Selecting from crystals that contain aluminium by their effective hole mass

Among 12 crystals that contain aluminium, which one reaches an effective hole mass of 1.160 mₑ within 0.040 mₑ? The effective hole mass is calculated for a single candidate at a time, using r2SCAN in VASP. Before these calculations, the structures were relaxed with a different method, PBEsol.

Before starting, we gather the minimum direct gaps of the candidates from earlier calculations, as shown in the table below.

| candidate | structure | minimum direct gap (eV) |
|---|---|---|
| AlCuTeS | I2_12_12_1 | 1.1 |
| Al2SbAs | P-4m2 | 1.1 |
| Sc6AlInN8 | P-42m | 2.7 |
| AlGaIn4N6 | Cm | 0.8 |
| AlGa2InSb4 | Pmm2 | 0.6 |
| LuYAl2O6 | P-3m1 | 4.8 |
| Al2GaBN4 | Pm | 4.2 |
| Al4AsP3 | R3m | 2.6 |
| Al3P2N | P3m1 | 0.5 |
| YAl2GaN4 | P2/m | 1.9 |
| AlGaSbAs | R3m | 0.9 |
| AlGaInN3 | P3m1 | 1.1 |

Among crystals that contain aluminium, a larger minimum direct gap has mostly gone together with a larger effective hole mass in earlier results. This helps us decide which candidate to try.

Starting with Al4AsP3, we get 0.363 mₑ. To bring the result up, we choose Al2GaBN4, whose minimum direct gap is larger at 4.2 eV. The calculation gives 0.683 mₑ. That is too low, so next comes a crystal with a larger minimum direct gap: LuYAl2O6, whose minimum direct gap is 4.8 eV. It gives 1.176 mₑ. Its value matches the target of 1.160 mₑ within the tolerance, so this is the crystal the search was meant to find.